Calculations with PBEsol, run in the unnamed code, can tell us at which biaxial strain in the (001) plane the volume per atom of ZrCoN2Cl (F222) comes to 14.99 Å³, within a tolerance of 0.03 Å³. Only the following settings can be computed: 0, +1.2, +2.4 and +3.6 %.

A first calculation at 0 % yields 14.63 Å³.

The value so far is too low. Since stretching a crystal usually gives it more volume, the next setting to try is +1.2 %, on the side this points to. It gives 14.81 Å³.

The last two points, joined by a straight line, suggest about +2.4 %. So the next run is at +2.4 %, the nearest setting, with a result of 15.00 Å³.

The value now falls within the accepted range around the target, so the search is complete after three runs.

The following table gathers the runs from the account above, from first to last.

```
strain (%)  volume per atom (Å³)
0                          14.63
1.2                        14.81
2.4                        15.00
```